### Which of the crystals of two elements meets a target volume per atom

Here the question is which of 14 crystals of two elements reaches a volume per atom of 28.8 Å³, within 0.8 Å³. We answer it by calculating one candidate after another with PBE in VASP 6.6.1. We already know the mean atomic mass of every candidate and list it below.

| candidate | structure | mean atomic mass (u) |
|---|---|---|
| Zr3H | P6/mmm | 69 |
| Ca4Dy | Pm-3m | 65 |
| B7Se | P-43m | 19 |
| ZrH4 | P-6m2 | 19 |
| Be2B3 | P-3m1 | 10 |
| Al4Ga3 | R-3m | 45 |
| SnCl | I-4m2 | 77 |
| Mg8H | Imm2 | 22 |
| CdS5 | I4/m | 45 |
| Tl2As | I4/mmm | 161 |
| Re3Bi | Cu3Au type | 192 |
| Si4N | I4/mmm | 25 |
| KRh | P-1 | 71 |
| MnSb | P4/mmm | 88 |

The choice follows a trend from earlier results for crystals of two elements: those with a higher mean atomic mass mostly have a larger volume per atom. First in line is B7Se, with a calculated volume per atom of 9.3 Å³. That is too low, so the next candidate has a higher mean atomic mass: Tl2As, at 161 u. It gives 28.8 Å³. This crystal fits the target of 28.8 Å³, and the search concludes after two runs in total.